# Finding a crystal with the wanted minimum direct gap among crystals of space group Pmm2

Among 15 crystals of space group Pmm2, we look for one with a minimum direct gap of 0.67 eV, to within 0.09 eV. Each candidate is calculated in turn, with PBE0 in VASP. The geometries come from an earlier relaxation with PBEsol. Here are the candidates with their known mean atomic mass:

| candidate | mean atomic mass (u) |
|---|---|
| LiZr2BiSe6 | 87.2 |
| Al6Sb3AsP2 | 55.3 |
| MgHgTeSe | 107.9 |
| Cd4Te3S | 108.1 |
| Zn4Te3S | 84.5 |
| Hg4Te3S | 152.2 |
| CaMgAsI | 66.6 |
| AlGaInAs3 | 72.7 |
| ScTi2TlS6 | 53.7 |
| Ga6Sb3AsP2 | 76.7 |
| Sc2SnPbO6 | 51.2 |
| In6Sb3AsP2 | 99.3 |
| ZrTiGe2O6 | 38.0 |
| Ba2ScTaO6 | 59.7 |
| HfPbBi2O6 | 90.0 |

For crystals of space group Pmm2, earlier results suggest a simple rule: a higher mean atomic mass mostly means a smaller minimum direct gap. We follow it here.

1. First up is Cd4Te3S, with a minimum direct gap of 2.07 eV.
2. The value is too high. Going to a higher mean atomic mass, the next candidate is Hg4Te3S at 152.2 u, giving 0.66 eV.

So this is the crystal we wanted, and the search ends here.